### Which shear strain between [110] and [001] gives KLaSn2O6 (P4/mmm) the wanted band gap

Here is how I found the shear strain between [110] and [001] at which KLaSn2O6 (P4/mmm) has a band gap of 1.52 eV, to within 0.01 eV. All runs were done with PBEsol in GPAW. Bear in mind that the calculations can be set up at 0, +2.25, +4.5 and +6.75 % and at no other settings.

I started at 0 % and got 1.56 eV. With the first run at the very end of the range and its value too high, there was just one direction left to go. +4.5 % came next and gave 1.52 eV. Since this lies within the tolerance, the search was complete after two runs.